**Searching crystals of space group R32 for a target minimum direct gap**

The aim is to find, among 12 crystals of space group R32, a crystal whose minimum direct gap is 3.5 eV within 0.1 eV. Each candidate is calculated in turn with rSCAN in VASP 6.6.1. The crystal structures were relaxed beforehand with PBE.

Each candidate comes with a known mean atomic mass:

| candidate | mean atomic mass (u) |
|---|---|
| AlInO3 | 38 |
| BaZrAl2O6 | 38 |
| SrSc2ZrO6 | 36 |
| ZrAl2PbO6 | 45 |
| AlBiO3 | 57 |
| CaZrAl2O6 | 28 |
| SrSc2PbO6 | 48 |
| ScAlO3 | 24 |
| YAlO3 | 33 |
| YAl2InO6 | 35 |
| LaYSc2O6 | 41 |
| AlGaO3 | 29 |

For crystals of space group R32, earlier results show that the minimum direct gap is mostly smaller when the mean atomic mass is higher, so the next candidate is chosen with that in mind.

The search starts with AlGaO3, which gives 4.6 eV.

Since the value is too high, SrSc2ZrO6 follows, with its higher mean atomic mass of 36 u. The result is 3.6 eV.

This crystal is the one that was looked for, so the search ends here.